Target band gap among crystals that contain antimony

Among 8 crystals that contain antimony, we look for one with a band gap of 0.38 eV within 0.02 eV. The band gap is calculated for one candidate at a time with LDA (VWN) in FLEUR. The crystal structures had been relaxed beforehand with a different method, PBEsol.

For all candidates, the mean atomic mass is known in advance, as listed below.

```json
[
  {"candidate": "ZnInSb", "structure": "P4/nmm", "mean atomic mass (u)": 101},
  {"candidate": "Al3GaSb4", "structure": "P-43m", "mean atomic mass (u)": 80},
  {"candidate": "K3Sb", "structure": "P6_3/mmc", "mean atomic mass (u)": 60},
  {"candidate": "CaHg2Sb2", "structure": "P-3m1", "mean atomic mass (u)": 137},
  {"candidate": "Na3Sb", "structure": "I4/mmm", "mean atomic mass (u)": 48},
  {"candidate": "Al3SbAs2", "structure": "P3m1", "mean atomic mass (u)": 59},
  {"candidate": "HfNi2Sb", "structure": "Heusler", "mean atomic mass (u)": 104},
  {"candidate": "La4SbAs3", "structure": "Pm-3m", "mean atomic mass (u)": 113}
]
```

Among crystals that contain antimony, a higher mean atomic mass mostly goes with a smaller band gap. This is known from earlier results. We use it to choose the next candidate.

The first calculation, for La4SbAs3, gives 0.00 eV. Too low a result calls for a lower mean atomic mass. The candidate K3Sb, at 60 u, gives 0.33 eV. Drawing a straight line through the last two results gives a mean atomic mass near 52 u. Na3Sb, with a mean atomic mass of 48 u, is the nearest candidate left and yields 0.39 eV. The crystal therefore meets the target. No further candidates were examined.